Finding the pressure that gives BAs (zinc blende) the Young's modulus we want

This example shows how to search for the pressure that brings the Young's modulus of BAs (zinc blende) to 318 GPa, within 2 GPa. Each run is a PBEsol calculation in VASP 6.6.1. Each calculation has to use one of the settings listed here: 0, 3, 6, 9 and 12 GPa.

The first run, at 0 GPa, gives 294 GPa. Our first run sat at one end of the range of settings, and the value it gave was too low. The only way forward is towards the other end, so we try 6 GPa next and obtain 318 GPa. That is close enough to the target of 318 GPa, and we can stop.